This search identifies, among 15 crystals that contain oxygen, a crystal whose density equals 6.68 g/cm³ within 0.10 g/cm³, calculating one candidate at a time (PBEsol, Quantum ESPRESSO 7.5). Already known for all candidates is the mean atomic mass, shown below.

| candidate | structure | mean atomic mass (u) |
|---|---|---|
| Y2TaNbO8 | C2 | 48 |
| VGeO4 | Cmmm | 31 |
| Li2TaSbO6 | R-3 | 41 |
| BaCO3 | R3m | 39 |
| Ca4Bi2O | I4/mmm | 85 |
| Ca2ScTaO6 | Fm-3m | 40 |
| ScTaO4 | I4_1md | 48 |
| BaCaTi2O6 | Cmcm | 37 |
| SrTiIn2O6 | R32 | 46 |
| Ba2HgPdO4 | P4/mmm | 81 |
| Ru3O4 | Fd-3m | 52 |
| Na3AgO | Pm-3m | 39 |
| ZrNb3O8 | Cmmm | 41 |
| CdSe2O5 | C2/c | 44 |
| BaLaPbPO6 | F-43m | 61 |

The choice is guided by earlier results for crystals that contain oxygen: those with a higher mean atomic mass mostly have a higher density. For SrTiIn2O6, the first candidate, the density is 5.80 g/cm³. The result falls short of the target. Next is BaLaPbPO6, with a higher mean atomic mass of 61 u, which yields 7.52 g/cm³. A straight line through the last two results puts the target at a mean atomic mass of about 54 u. Of the remaining candidates, Ru3O4 (52 u) comes nearest and gives 7.84 g/cm³. Against the rule of thumb, the value for Ru3O4 moved away from the target. The mean atomic mass is therefore only a partial guide, and the search proceeds. To lower the result, the next candidate has a lower mean atomic mass: Y2TaNbO8 at 48 u, yielding 6.66 g/cm³. This crystal is the one sought, and the search ends.